Searching crystals of two elements for a chosen mean nearest-neighbour distance

There are 10 crystals of two elements to choose from, and the one wanted has a mean nearest-neighbour distance of 2.398 Å, to within 0.010 Å. Its mean nearest-neighbour distance is found by calculations with Tersoff in LAMMPS, done for one candidate after another. Before the search starts, the mean atomic mass of each candidate is known. The values are given below.

| candidate | structure | mean atomic mass (u) |
|---|---|---|
| SiGe5 | I-4m2 | 65 |
| Si7C | Pm | 26 |
| Si5Ge | Pm | 36 |
| SiGe15 | Pm | 70 |
| Si15Ge | Amm2 | 31 |
| Si7C | P3m1 | 26 |
| Si5C | P-6m2 | 25 |
| SiGe3 | P2_1/m | 61 |
| SiGe | Amm2 | 50 |
| Si3Ge2 | C2/m | 46 |

Previous results for crystals of two elements indicate that the mean nearest-neighbour distance is mostly larger where the mean atomic mass is higher. This relation guided the search. The search starts with Si3Ge2, which gives 2.373 Å. The result lies below the target, so SiGe is tried next, as its mean atomic mass is higher (50 u). It gives 2.382 Å. A straight line through the two latest results points to a mean atomic mass near 57 u. The remaining candidate closest to this is SiGe3 (P2_1/m) (61 u). The calculation yields 2.410 Å. Taking the results so far together with the rule that guided the search, the crystal we were looking for should have a mean atomic mass between 50 u and 61 u. None of the remaining candidates falls in that range, so the search ends here without a match. The closest result was that of SiGe3 (P2_1/m), at 2.410 Å.